At which biaxial strain in the (001) plane does the volume per atom of Mg2SiO4 (spinel) reach 9.375 Å³, within 0.020 Å³? This is answered with PET-OMat-S calculations in UPET. Calculations can be carried out only at the following settings: -3, -2, -1 and 0 %.

A first run at 0 % yields 9.673 Å³. Because stretching a crystal usually gives it more volume, a value that is too high indicates which side to search next. The choice is −2 %, giving 9.422 Å³. This moved toward the target without reaching it, so −3 % is tried next and gives 9.300 Å³. Between the neighbouring settings −3 % and −2 % lies the target of 9.375 Å³, but neither result is within the tolerance. The nearest result belongs to −2 %, at 9.422 Å³. Interpolating linearly between the two gives about −2.4 % as the point where the target would be reached.